**Finding the uniaxial strain along z that gives Pt (fcc) a wanted pressure**

Question: what uniaxial strain along z gives Pt (fcc) a pressure of −5.6 GPa, within 0.5 GPa? Runs at several settings with PBEsol in the unnamed code answer it. Only the following settings can be run: -3, -2.5, -2, -1.5, -1, -0.5, +0.5, +1, +1.5, +2, +2.5 and +3 %.

We start at −3 % and obtain 9.5 GPa. Current value: too high. Because stretching a crystal lowers the pressure in it, the search moves toward −2.5 %. Result: 7.8 GPa. Drawing a straight line through the last two points puts the target near +1.44 %. We run at +1.5 %, the closest setting, and get −4.1 GPa. A straight line through the last two runs reaches the target at about +2.00 %. The nearest available setting is +2 %, which gives −5.3 GPa. With this, the target −5.6 GPa is met within the tolerance. The search is complete.

For reference, here are the runs described above, listed in the order they were done.

| strain (%) | pressure (GPa) |
|---|---|
| −3 | 9.5 |
| −2.5 | 7.8 |
| 1.5 | −4.1 |
| 2 | −5.3 |